Using HSE06 in VASP, we calculate the band gap of 13 crystals that contain selenium one after another until one reaches 3.68 eV within 0.10 eV. Before these calculations, the crystal structures are relaxed with r2SCAN.

The following table gives the mean atomic mass of each candidate, available before the search.

| candidate | structure | mean atomic mass (u) |
|---|---|---|
| InAg2BSe4 | I-4 | 82 |
| Cu2Ag4AsPSe8 | C2 | 81 |
| CuGeAsSe | R3m | 73 |
| ZrHf3Se8 | P1 | 105 |
| MgSe | wurtzite | 52 |
| Ge3Se4O2 | P1 | 63 |
| In3AgSbAsSe2 | Pm | 101 |
| Cd8Te7Se | Pmm2 | 117 |
| VSe | Cmcm | 65 |
| ZrSe | WC type | 85 |
| CdSe | P4_2/mnm | 96 |
| Be3CdSe4 | P-43m | 57 |
| Mg4Te3Se | P-43m | 70 |

Among crystals that contain selenium, a higher mean atomic mass mostly goes with a smaller band gap in earlier results. We use this trend to choose the next candidate.

1. The first candidate, Cd8Te7Se, gives 1.38 eV.
2. The value falls short of the target, and we choose Cu2Ag4AsPSe8, whose mean atomic mass is lower at 81 u. It gives 0.76 eV.
3. The result for Cu2Ag4AsPSe8 moves away from the target, against the rule of thumb, so mean atomic mass alone does not determine the outcome. We continue the search. Being below the target, this points to a crystal with a lower mean atomic mass, and MgSe, at 52 u, yields 3.64 eV.

This crystal meets the requirement, and no further candidates need checking.